The task is to find, among 11 single layers, a crystal with an electron affinity of 4.35 eV, within 0.07 eV. Candidates are calculated one after another with LDA in PySCF. Structural relaxation was carried out beforehand, with r2SCAN+D3(BJ).

For each candidate, the band gap has already been calculated. These values are collected in the following table.

```
candidate	band gap (eV)
WMoSe4	1.51
ZrPtSn2Se8	0.26
ZnI2	2.60
Bi4Sb2Te9	0.70
BiI3	2.45
Sb2S3	1.17
BiSbSe3	0.58
CaH2O2	4.45
IrBr3	1.71
ZrHf3Se8	0.47
W2MoS6	1.71
```

Since earlier results for single layers show that a larger band gap mostly comes with a smaller electron affinity, the candidates are chosen with this in mind. The first candidate is ZrPtSn2Se8, and its electron affinity comes out as 5.63 eV. The value is above the target, which points to a larger band gap. Accordingly, WMoSe4 (band gap 1.51 eV) is calculated and gives 3.78 eV. According to a straight line through the last two points, the target lies at a band gap of about 1.12 eV. The remaining candidate closest to this is Sb2S3 (1.17 eV), giving 4.40 eV. The result falls within the tolerance, and the search among the crystals stops here after three runs.